### Finding the biaxial strain in the (010) plane for a target band gap in WMo3Se8 (Pmm2)

For WMo3Se8 (Pmm2), the band gap depends on the biaxial strain in the (010) plane. This search finds the biaxial strain in the (010) plane that gives a band gap of 1.324 eV, within 0.020 eV. The calculations are done with GLLB-SC in GPAW. The crystal structures were relaxed beforehand with r2SCAN+rVV10. Runs are possible only at the following settings: -1.5, -0.75, 0, +0.75 and +1.5 %.

At 0 %, the first run gives 1.422 eV. Since the value is too high, the setting has to change. Which way to change it is unknown after one run. The run at +1.5 % gives 1.153 eV. A straight line through the last two runs reaches the target at about +0.55 %. The nearest available setting is +0.75 %. The run at +0.75 % gives 1.331 eV. The result matches the target of 1.324 eV within the tolerance. No further runs are needed.